The question here is at which pressure the volume per atom of CuAg2Sn (Pmm2) reaches 17.0 Å³, within 0.1 Å³. Calculations with PBE in VASP are used to answer it. Calculations are available only at the following settings: 0, 5, 10, 15 and 20 GPa.

Starting at 0 GPa, the result is 17.9 Å³.

With the result too high, we can rely on a simple physical fact: pressure lowers the volume per atom. The setting that this suggests next is 5 GPa, and it gives 17.0 Å³. Since this agrees with 17.0 Å³ within the tolerance, the search is complete after two runs.